Which pressure gives K5LiSe3 (P-62m) a mean nearest-neighbour distance of 2.8587 Å? A deviation of up to 0.0050 Å is accepted. The mean nearest-neighbour distance is calculated with PET-MAD-S 1.6 in UPET 0.3.1. The choice of setting is limited to 0, 1, 2 and 3 GPa.

The first run, at 1 GPa, gives 2.9035 Å. So far the result is too high. We know that pressure usually brings the atoms closer together. That points to 3 GPa, which gives 2.8478 Å. Since the target falls between the values at 1 GPa and 3 GPa, 2 GPa comes next. This gives 2.8730 Å. No setting meets the target of 2.8587 Å. The neighbouring settings 2 GPa and 3 GPa bracket it, but neither result is within the tolerance. The closer one is 3 GPa, with 2.8478 Å. A straight line between the two results reaches 2.8587 Å at about 2.6 GPa.

All runs described above appear below, in order.

```
pressure (GPa),mean nearest-neighbour distance (Å)
1,2.9035
3,2.8478
2,2.8730
```